# Tuning the change in volume per atom of Ga2Cu2Se3S (C2) through the pressure

I looked for the pressure at which Ga2Cu2Se3S (C2) has a change in volume per atom of -2.467 %, within 0.200 %. The runs used r2SCAN in the unnamed plane-wave code. We can only run it at 1, 2, 3 and 4 GPa.

The starting point was 3 GPa, which gave -3.658 %.

That is too low. One run doesn't tell which way to go, so I ran a second one at 4 GPa. It gave -4.729 %.

From the last two runs, a linear estimate gives roughly 1.9 GPa. So I ran 2 GPa, the nearest setting. That gave -2.517 %.

This lies within the tolerance of the target. The search took three runs.